Which pressure gives SiC (zinc blende) a lattice parameter a of 4.2511 Å, allowing 0.0020 Å? The answer comes from calculations with Tersoff, run in LAMMPS. Runs can only be done at 0, 5, 10 and 15 GPa. Nothing in between is available.

A first run at 0 GPa gives a value of 4.2795 Å. So far the result is too high. It is known that pressure usually shortens the lattice parameters. This points to 10 GPa as the next setting, and it gives 4.2421 Å.

Between 0 GPa and 10 GPa the value crosses the target, so 5 GPa is tried next, giving 4.2513 Å. That is close enough to the target of 4.2511 Å, so the search stops here after three runs.